# Screening of crystals that contain cobalt for a target product of resistivity and mean free path

To identify a crystal with a product of resistivity and mean free path of 6.5 ×10⁻¹⁶ Ω m² (tolerance 0.3 ×10⁻¹⁶ Ω m²) among 12 crystals that contain cobalt, candidates were calculated sequentially with PBEsol in VASP.

Values of volume per atom for each candidate, from earlier calculations, are listed below.

| candidate | volume per atom (Å³) |
|---|---|
| CoNi2Cu (P2/m) | 10.610 |
| In2CoCu (P4/mmm) | 15.466 |
| Al3Co (Cu3Au type) | 13.314 |
| Al3CoIr2 (P-3m1) | 12.784 |
| CoIrRu2 (P-6m2) | 12.853 |
| FeCo2Pt (P-6m2) | 12.080 |
| CoN (zinc blende) | 9.245 |
| Co2NiCu (P-6m2) | 10.636 |
| AlCo2Rh (Immm) | 11.948 |
| Fe3Co (Pmm2) | 9.805 |
| CoNi2Pd (I-4m2) | 11.528 |
| Al3CoCu2 (P4/mmm) | 12.341 |

In earlier results for crystals that contain cobalt, volume per atom and product of resistivity and mean free path mostly increase together. Candidates are chosen accordingly.

1. For Al3CoIr2, the first candidate, the calculated product of resistivity and mean free path is 19.1 ×10⁻¹⁶ Ω m².
2. Since the value is above the target, Fe3Co is chosen next for its smaller volume per atom of 9.805 Å³. It yields 4.5 ×10⁻¹⁶ Ω m².
3. A linear estimate from the last two results gives a volume per atom of roughly 10.213 Å³. The closest remaining candidate is CoNi2Cu (10.610 Å³), with a result of 5.9 ×10⁻¹⁶ Ω m².
4. The linear estimate is a volume per atom of about 10.955 Å³. Among the candidates not yet calculated, Co2NiCu is closest with 10.636 Å³. It gives 7.0 ×10⁻¹⁶ Ω m².

Search status: closed, no match. Expected volume per atom of the wanted crystal: 10.610 Å³ to 10.636 Å³, as inferred from the completed runs and the search rule. Untried candidates in this interval: none. Closest result: Co2NiCu, with 7.0 ×10⁻¹⁶ Ω m².